Question: at which strain along [0001] under uniaxial stress does the band gap of MgZnSeS (P3m1) reach 3.363 eV, within 0.005 eV? We answer it with calculations using GLLB-SC in GPAW 26.7.0. Structure relaxation was done separately, with PBEsol. The available settings are -0.8, 0, +0.8 and +1.6 %. There are no runs at any other setting.

The first calculation, at 0 %, yields 3.439 eV. That is too high, and one run does not tell us which way to go. So a second run at -0.8 %: it gives 3.469 eV.

Draw a straight line through the last two points: it hits the target near +2.03 %. We take +1.6 %, the closest setting, and get 3.362 eV. That is within the tolerance, so the search stops here.

Written out in one place, the runs above in the order they were made:

| strain (%) | band gap (eV) |
|---|---|
| 0 | 3.439 |
| -0.8 | 3.469 |
| 1.6 | 3.362 |